### Selecting among crystals that contain barium by band gap

Calculations with r2SCAN in GPAW 26.7.0 are used to find, among 13 crystals that contain barium, one whose band gap is 3.92 eV within 0.20 eV. Candidates are taken one at a time. Previous calculations give the formation energy for each of the candidates. These values are set out in the table that follows.

```json
[
  {"candidate": "BaSrHfSnO6", "structure": "P4/n", "formation energy (eV/atom)": -3.0588},
  {"candidate": "Ba2InSbO6", "structure": "Fm-3m", "formation energy (eV/atom)": -2.4075},
  {"candidate": "BaSrTaSnO6", "structure": "P4/mmm", "formation energy (eV/atom)": -2.7695},
  {"candidate": "Ba2ZrHfO6", "structure": "P4/mmm", "formation energy (eV/atom)": -3.6156},
  {"candidate": "BaSrHfSnO6", "structure": "R-3m", "formation energy (eV/atom)": -3.0453},
  {"candidate": "Ba3HfPb2O9", "structure": "P4/mmm", "formation energy (eV/atom)": -2.4801},
  {"candidate": "Ba2ScTaO6", "structure": "Amm2", "formation energy (eV/atom)": -3.4199},
  {"candidate": "BaCa2AsP", "structure": "P4mm", "formation energy (eV/atom)": -1.2262},
  {"candidate": "BaSc2TiO6", "structure": "R32", "formation energy (eV/atom)": -3.2964},
  {"candidate": "BaLiF3", "structure": "cubic perovskite", "formation energy (eV/atom)": -3.7627},
  {"candidate": "BaTi3Pb2O9", "structure": "Cmmm", "formation energy (eV/atom)": -2.7859},
  {"candidate": "BaMoS4", "structure": "I4_1/a", "formation energy (eV/atom)": -1.2197},
  {"candidate": "Ba2TiNbS6", "structure": "P-3m1", "formation energy (eV/atom)": -1.8822}
]
```

Earlier results for crystals that contain barium show that those with a higher formation energy mostly have a smaller band gap. This trend, which holds for crystals that contain barium, guides the choice of candidates. The search starts with Ba2ScTaO6, which gives 1.94 eV. The value is too low. A crystal with a lower formation energy is taken next, BaLiF3 (−3.7627 eV/atom), and gives 7.32 eV. The last two results, taken on a straight line, point to a formation energy of about −3.5461 eV/atom. Of those still untried, Ba2ZrHfO6 (−3.6156 eV/atom) lies closest, and it gives 3.84 eV. Being within the tolerance, this crystal satisfies the search, and no further candidates are examined.